Pressure as a means of setting the band gap of NaLaTi2O6 (P4/mmm)

This page records a search for the pressure that brings the band gap of NaLaTi2O6 (P4/mmm) to 1.90 eV (tolerance 0.01 eV), using LDA as implemented in CP2K. The geometries were taken from an earlier relaxation performed with r2SCAN. Results can be obtained at 0, 2.5, 5, 7.5 and 10 GPa, but not at intermediate or further settings.

The value obtained at 0 GPa, the starting point, is 1.82 eV. The value from the first run, taken at an end of the range, was too low. Since the search cannot go further in that direction, it proceeds to 5 GPa, where the value is 1.87 eV. According to a straight line through the last two values, the target should be met at roughly 8.0 GPa. The run at 7.5 GPa, the nearest setting available, gives 1.90 eV. The result is within the tolerance, so no further runs are needed. The search required three runs in total.